Exercise: at which pressure does the density of BN (zinc blende) reach 3.59 g/cm³, within 0.01 g/cm³? Calculations with PET-MAD-S 1.6 in UPET 0.3.1 answer this. Only the settings 0, 4, 8, 12 and 16 GPa can be used for runs.

The first run, at 0 GPa, gives 3.52 g/cm³. Because pressure raises the density, a result that is too low calls for 4 GPa next. It gives 3.56 g/cm³. The last two runs, joined by a straight line, meet the target at about 7.0 GPa. At 8 GPa, the nearest setting, the result is 3.59 g/cm³. This is within the tolerance, and the search stops here, after three runs.